At which biaxial strain in the (001) plane does the volume per atom of ZrIr3 (Cu3Au type) reach 15.842 Å³? We allow a tolerance of 0.020 Å³ and find the answer with MACE-MPA-0 calculations in MACE. Only the following settings are open to us for calculations: -0.5, 0, +0.5 and +1 %. Any answer must come from one of these.

Our first calculation is at 0 %, and the result is 15.880 Å³. At this point the result is too high. Here a basic fact helps us: stretching a crystal usually gives it more volume. Following it, we choose -0.5 % for the next run and obtain 15.794 Å³. Here no available setting gives the target. The neighbouring settings -0.5 % and 0 % give results on either side of 15.842 Å³, yet both fall outside the tolerance. The nearest result comes from 0 %, which gives 15.880 Å³. If we draw a straight line between the two results, it meets the target at about -0.22 %.